**Finding the biaxial strain in the (001) plane that gives Ru5Mo3 (Pmm2) a chosen density**

We want to know at which biaxial strain in the (001) plane the density of Ru5Mo3 (Pmm2) reaches 11.677 g/cm³, within 0.040 g/cm³. We answer this with r2SCAN calculations in VASP 6.6.1. Runs are available at -3, -1.5, 0, +1.5 and +3 % and at no other settings.

At -3 %, the starting point, the calculation yields 11.875 g/cm³.

The value obtained so far is too high. Since stretching a crystal usually lowers its density, the next run uses -1.5 %, which gives 11.687 g/cm³. The result is close enough to the target of 11.677 g/cm³, and no further runs are needed.